### Finding a target ionisation energy among films that contain arsenic

This section looks for an ionisation energy of 5.4 eV, within 0.1 eV, among 12 films that contain arsenic. We compute the ionisation energy of each candidate separately, with revPBE in GPAW 26.7.0. All structures were first relaxed with PBEsol. The calculations here used those structures.

The table below gives the band gap of every candidate. These values come from earlier calculations.

\begin{tabular}{lrrr}
\hline
candidate & crystal structure & film & band gap (eV) \\
\hline
Al3Ga2AsP4(010) & Cm & 3.9 Å & 2.1 \\
Cd2As3I(001) & C2/c & 7.8 Å & 0.4 \\
AlGa3As2P2(010) & Cm & 3.9 Å & 1.8 \\
Al6SbAs5(10-10) & P31m & 18.3 Å & 1.3 \\
In2AsP(11-20) & P3m1 & 8.4 Å & 1.5 \\
Ga5As3P2(010) & Cm & 7.9 Å & 1.2 \\
In3Sb2As(11-20) & P3m1 & 4.5 Å & 1.3 \\
Ga2SbAs(11-20) & R3m & 8.3 Å & 0.9 \\
Al3SbAsP(010) & Cm & 6.1 Å & 0.2 \\
CaYAsS(110) & P4/mmm & 5.7 Å & 0.8 \\
InBAsP(11-20) & P3m1 & 7.4 Å & 0.8 \\
Al3As2P(010) & Cc & 11.9 Å & 1.0 \\
\hline
\end{tabular}

The choice follows a trend seen in earlier results for films that contain arsenic. Those with a larger band gap mostly have a higher ionisation energy.

Al3Ga2AsP4(010) is calculated first. It gives 5.6 eV. The result is too high. We turn to a smaller band gap and choose AlGa3As2P2(010) (1.8 eV). It yields 5.4 eV. The crystal matches the target within the tolerance. The search ends.